Our aim is a volume per atom of 13.1 Å³ for Nb3Co3SiGe2 (P-62m), within 0.1 Å³. The setting to vary is the biaxial strain in the (10-10) plane, and each run is a PBEsol calculation in VASP 6.6.1. Runs can be done at -3, -2, -1 and 0 %, but not at any setting in between or beyond.

Our starting point is 0 %, which gives 13.6 Å³. So far the value is too high. Since stretching a crystal usually gives it more volume, the next setting to try is −2 %, which gives 13.3 Å³. From a straight line through the two latest results, the target should be reached at about −3.3 %. Running at −3 %, the nearest option, gives 13.1 Å³. That is close enough to the target of 13.1 Å³, so the search ends after three runs.